# Crystals that contain manganese: looking for a suitable Debye temperature

Among 13 crystals that contain manganese, the aim was to find one whose Debye temperature is 322.0 K, give or take 9.0 K. Each candidate was calculated in turn with MACE-MPA-0, using MACE 0.3.16.

The candidates' mean nearest-neighbour distances, from calculations done earlier, are set out in this table:

```
candidate             mean nearest-neighbour distance (Å)
MnFe4Co3 (Cmm2)                                      2.44
Mn2FeCu4Pt (Pmm2)                                    2.61
MnFePdPt (Pmmm)                                      2.68
MnBC (P-6m2)                                         1.87
Mn6ZnHgCN (P4mm)                                     2.11
MnPd2Pt2Ru3 (Pmmm)                                   2.67
MnFe4Co6Ni4Pd (Fmmm)                                 2.51
TiMnAsP (P3m1)                                       2.45
Mn3CdSe4 (P3m1)                                      2.60
MnAlIn2O6 (P-6m2)                                    1.98
MnSnS3 (R3)                                          2.53
MnPd3 (Cu3Au type)                                   2.79
MnGe3TeSe3 (P4/mmm)                                  2.84
```

Within crystals that contain manganese, earlier results point to a lower Debye temperature for those with a larger mean nearest-neighbour distance in most cases, so I used that as a guide.

First up was TiMnAsP, at 409.3 K.

Too high, so I moved to a crystal with a larger mean nearest-neighbour distance, namely Mn2FeCu4Pt (2.61 Å), which gave 349.6 K.

A straight line through the last two results puts the target at a mean nearest-neighbour distance of about 2.68 Å. Of those left, MnFePdPt comes nearest with 2.68 Å, and it gave 336.7 K.

A linear estimate from the last two points suggests a mean nearest-neighbour distance of roughly 2.76 Å. The closest remaining candidate is MnPd3 at 2.79 Å, which gave 316.6 K.

This crystal fits the target, so no further candidates needed checking.